Using UPET 0.3.1 with PET-OMAD-S, we search for the share of Ga replaced by Au at which BaGa5 (P6/mmm) has a density of 14.169 g/cm³, to within 0.400 g/cm³. Runs can be done at 0, 40, 60, 80 and 100 %, but not at any setting in between or beyond.

A first calculation at 80 % yields 12.159 g/cm³.

That is too low, and one run does not show which way to go, so a second run is made at 40 %. It gives 9.439 g/cm³.

The last step went the wrong way, so the next run is at 100 %, on the other side. It gives 13.949 g/cm³.

With 13.949 g/cm³ at 100 %, the target of 14.169 g/cm³ is met after three runs.